A crystal with a set minimum direct gap, chosen from crystals that contain lithium

Among 11 crystals that contain lithium, the aim is to find a crystal with a minimum direct gap of 1.72 eV, within 0.10 eV. The calculations use MS2 in GPAW 26.7.0 and treat one candidate at a time. The crystal structures had been relaxed with r2SCAN before these calculations.

For every candidate, the mean atomic mass is known in advance. The values are as follows.

```
candidate,mean atomic mass (u)
Li3YBr6 (Fm-3m),58.9
Ba2Li2CS (P-6m2),55.4
Li2HgI4 (I-4),103.2
LiGaSe2 (I-42d),58.7
K5LiSe3 (P-62m),48.8
LiBiS2 (R-3m),70.0
LiInO2 (I4_1/amd),38.4
Li2Se (antifluorite),31.0
Na2LiScCl6 (Fm-3m),31.1
Cs2K3LiTeO2 (P-4m2),61.1
BaLiF3 (cubic perovskite),40.3
```

Since earlier results for crystals that contain lithium show that those with a higher mean atomic mass mostly have a smaller minimum direct gap, the mean atomic mass of each candidate offered a guide to where its minimum direct gap would lie.

Cs2K3LiTeO2 is calculated first. Its minimum direct gap is 0.87 eV.

This is below the target, and K5LiSe3 is chosen next for its lower mean atomic mass of 48.8 u. It yields 1.79 eV.

This crystal is the one that was looked for, and the search ends after two runs.